The electron affinity is calculated with PBEsol in Quantum ESPRESSO for one candidate at a time, until one of 10 films that contain tantalum gives 3.52 eV within 0.05 eV.

Earlier calculations give the following values of mean nearest-neighbour distance for the candidates.

| candidate | crystal structure | film | mean nearest-neighbour distance (Å) |
|---|---|---|---|
| TaRhO4(110) | I4_1md | 9.5 Å | 1.9199 |
| MgTa2O6(100) | P4_2/mnm | 9.5 Å | 1.9126 |
| Ta2O5(010) | Pmmn | 13.0 Å | 1.9294 |
| Ta2VN3(10-11) | P-62m | 4.8 Å | 1.9480 |
| TaNbO5(010) | P2_1/m | 3.8 Å | 1.8549 |
| ScTaN2(11-20) | P6_3/mmc | 6.1 Å | 2.0620 |
| BaTaSbO6(11-20) | P312 | 5.4 Å | 1.9758 |
| LaTaN2O(110) | Fmmm | 8.4 Å | 2.0613 |
| Ta2ZnO6(001) | P4_2/mnm | 18.3 Å | 1.9285 |
| TaAgO3(11-20) | R-3c | 8.2 Å | 2.0036 |

Earlier results for films that contain tantalum show that those with a larger mean nearest-neighbour distance mostly have a smaller electron affinity. This is used to guide the choice of candidates. First, MgTa2O6(100) is calculated. Its electron affinity is 4.80 eV. The result is too high. TaAgO3(11-20), whose mean nearest-neighbour distance is larger at 2.0036 Å, follows and gives 4.02 eV. From a straight line through the two latest results, a mean nearest-neighbour distance of about 2.0619 Å is expected. Of the remaining crystals, ScTaN2(11-20) (2.0620 Å) is nearest, giving 3.52 eV. The crystal sought is thus identified after three runs.